Search among crystals of space group I4mm for a given maximum zone-centre phonon frequency without LO shift

Target: a maximum zone-centre phonon frequency without LO shift of 461 cm⁻¹ ± 20 cm⁻¹. Candidates: 9 crystals of space group I4mm. Method: PET-OMat-S, UPET 0.3.1, one candidate per run. Earlier calculations give the following values of volume per atom for the candidates.

```
candidate   volume per atom (Å³)
VWSi                      14.070
Ti2VSi5Ge                 14.195
MgRhGe3                   18.729
SnPb4Se2S3                27.925
YInBN3                    13.166
BaHfCuO4                  13.664
HgPb2Te2Se                32.415
CoNiRuSi6                 13.786
BaAl3Cu                   22.196
```

The choice is guided by earlier results for crystals of space group I4mm: in most of them, a larger volume per atom is accompanied by a lower maximum zone-centre phonon frequency without LO shift. First to be calculated is BaHfCuO4, with 616 cm⁻¹. This is too high, so a crystal with a larger volume per atom is taken next: MgRhGe3, with 18.729 Å³. It gives 241 cm⁻¹. A straight line through the last two results puts the target at a volume per atom of about 15.758 Å³. Of the remaining candidates, Ti2VSi5Ge (14.195 Å³) comes nearest, and it gives 320 cm⁻¹. Too low. Moving to a smaller volume per atom, the search takes CoNiRuSi6, whose volume per atom is 13.786 Å³, and obtains 361 cm⁻¹. No crystal was found to meet the target of 461 cm⁻¹. According to the rule governing the search and the values obtained so far, the required volume per atom lies between 13.664 Å³ and 13.786 Å³, and none of the untried candidates lies within that span. Closest recorded value: 361 cm⁻¹, for CoNiRuSi6.